## Dependence of the density of Sc4InN5 (C2/m) on the strain along [001] under uniaxial stress

The aim is to find the strain along [001] under uniaxial stress at which the density of Sc4InN5 (C2/m) reaches 5.21 g/cm³, within 0.01 g/cm³. Calculations with PET-OMat-S+D3(BJ) in UPET are used to answer this. Calculations are available only at the settings -1.6, -0.8, 0, +0.8 and +1.6 %.

The first run, at -1.6 %, gives 5.31 g/cm³. At this stage the value was too high. It is known that stretching a crystal usually lowers its density. The search therefore turned to 0 %, and the result was 5.26 g/cm³. From the last two runs, a linear estimate puts the target at roughly +1.60 %. At +1.6 %, the nearest setting available, the result is 5.21 g/cm³. This is close enough to the target of 5.21 g/cm³, and the search stops.